Screening crystals of four elements for a wanted minimum direct gap

For a set of 9 crystals of four elements, the task is to find one with a minimum direct gap of 2.496 eV, within 0.100 eV. Candidates are calculated one by one with LDA in VASP. The crystal structures had been relaxed with PBEsol before these calculations. For every candidate, the mean atomic mass is known beforehand, as shown below.

\begin{tabular}{lr}
\hline
candidate & mean atomic mass (u) \\
\hline
Pb8Te4Se3S (C2/m) & 152 \\
Sc2GeTe2Se2 (Imm2) & 82 \\
Ba2HfTiO6 (P4mm) & 60 \\
ZnSiCS (R3m) & 34 \\
BaCaSn2O6 (P4/mmm) & 51 \\
Ca2LaNbO6 (Pmm2) & 41 \\
Sr2YTaO6 (I4/m) & 54 \\
KScZr2O6 (Amm2) & 36 \\
CaZrAl2O6 (R32) & 28 \\
\hline
\end{tabular}

The next candidate was chosen using a trend from earlier results for crystals of four elements: a higher mean atomic mass mostly goes with a smaller minimum direct gap. The first candidate is Pb8Te4Se3S, and its minimum direct gap comes out as 0.367 eV. This is too low, so a crystal with a lower mean atomic mass is next: Ba2HfTiO6, whose mean atomic mass is 60 u. It gives 2.425 eV. The result matches the target of 2.496 eV within the tolerance, so this crystal is the one sought.